For Ba2ZrTiO6 (Fm-3m), the pressure is sought at which the minimum direct gap equals 2.819 eV within 0.008 eV. All runs use r2SCAN in VASP. Runs exist for 0, 2.5, 5, 7.5 and 10 GPa only.

The search begins at 10 GPa, with a result of 2.967 eV. Too high a value at the very first setting, which lies at one end of the range, leaves settings on one side only. Of these, 7.5 GPa is tried next and gives 2.933 eV. The last two runs, joined by a straight line, point to roughly -0.9 GPa. 0 GPa is the closest setting available and yields 2.814 eV. That result meets the target of 2.819 eV within the tolerance, so no further runs are needed.